Which of 12 films with (010) faces has a maximum atomic spin moment of 1.527 μB, within 0.100 μB? To answer this, r2SCAN calculations in the unnamed code were run for one candidate at a time. Structure relaxation had been done earlier with PBEsol. Earlier calculations had already given the density of states near the Fermi level for every candidate. These values are shown in the table.

| candidate | crystal structure | film | DOS within 0.2 eV of the Fermi level (states/eV per atom) |
|---|---|---|---|
| Hf2V2SeO7(010) | – | 13 Å, Se at the surface | 0.26 |
| Co3B(010) | Pnma | 9.8 Å | 0.71 |
| MnFe2Co2(010) | Imm2 | 6.9 Å | 0.80 |
| CoNiB(010) | Ima2 | 7.4 Å | 0.58 |
| FeCoRu(010) | – | 8 Å, Ru at the surface | 0.91 |
| Nb2VWO8(010) | Cmm2 | 6.8 Å | 0.31 |
| VWMo3C5(010) | – | 14 Å, V at the surface | 0.23 |
| GdY5(010) | Amm2 | 3.6 Å | 1.18 |
| Fe5CoNi2(010) | Cmm2 | 9.6 Å | 0.70 |
| Fe2Ni(010) | Immm | 8.4 Å | 0.76 |
| CrW2MoN4(010) | Cm | 5.7 Å | 0.40 |
| TiRuO4(010) | – | 13 Å, O at the surface | 0.34 |

The search drew on earlier results for films with (010) faces, in which a higher density of states near the Fermi level mostly coincided with a larger maximum atomic spin moment.

1. For FeCoRu(010), the first candidate, the result was 2.804 μB.
2. Since the value exceeded the target, Co3B(010) was chosen for its lower density of states near the Fermi level of 0.71 states/eV per atom. Its result was 1.647 μB.
3. From the last two points, a straight line gave about 0.69 states/eV per atom for the density of states near the Fermi level at the target. Fe5CoNi2(010), with 0.70 states/eV per atom, was nearest among those left and gave 3.153 μB.
4. For Fe5CoNi2(010), the value went the wrong way despite the rule of thumb. The density of states near the Fermi level alone did not decide the outcome, and the search went on. Since the value exceeded the target, CrW2MoN4(010) was chosen for its lower density of states near the Fermi level of 0.40 states/eV per atom. Its result was 1.579 μB.

The match was found here, after four runs.